### Finding the strain along [0001] under uniaxial stress that gives Ta2Nb2VMoN6 (P-6) a chosen density

What strain along [0001] under uniaxial stress gives Ta2Nb2VMoN6 (P-6) a density of 9.887 g/cm³, within 0.008 g/cm³? PET-OMAD-S calculations in UPET 0.3.1 provide the answer. The choice is limited to 0, +1, +2 and +3 %, since runs are possible only there.

The search starts at 0 %, which gives 9.988 g/cm³.

The value so far is too high. Since stretching a crystal usually lowers its density, the next setting is +2 %, which gives 9.882 g/cm³.

That lies close enough to the target of 9.887 g/cm³, and the search stops here.

Interpolation between the runs puts exactly 9.887 g/cm³ at about +1.91 %.